Finding a crystal with a given ionisation energy among films that contain germanium

Goal: one of 11 films that contain germanium with an ionisation energy of 8.18 eV, within 0.20 eV. Candidates are calculated singly with r2SCAN in VASP. The geometries come from a prior relaxation carried out with LDA. Earlier calculations provide the band gap for all candidates, as follows.

```
candidate         crystal structure              film  band gap (eV)
Ge5Te4S(010)                     Cm             4.1 Å            0.6
GeO2(0001)                   P3_121             5.6 Å            2.5
GeS2(10-11)                  P3_221             8.0 Å            0.9
GeSn(10-10)                wurtzite   7.4 Å, H-capped            1.1
Si3Ge(100)                     C2/m  18.9 Å, H-capped            1.0
Sc2GeTe2Se2(100)               Imm2             8.3 Å            0.5
GeSnS2(010)                      Cm             5.8 Å            0.3
Si2GeN4(010)                 P2_1/m             7.4 Å            1.3
SiGeO4(100)                 P-42_1m             8.5 Å            3.8
Sc2GeTe3Se(010)                Imm2             5.7 Å            0.5
Ge2Sb2Se5(010)                   Cm            11.2 Å            0.6
```

For films that contain germanium, earlier results link a larger band gap to a higher ionisation energy in most cases. I pick candidates with this in mind. My first run is for GeSn(10-10), and the result is 4.62 eV. That is too low, so I take a crystal with a larger band gap next: SiGeO4(100), whose band gap is 3.8 eV. It gives 8.87 eV. Above the target. A crystal with a smaller band gap comes next, GeO2(0001) with 2.5 eV, giving 8.26 eV. This crystal meets the target, and I end the search.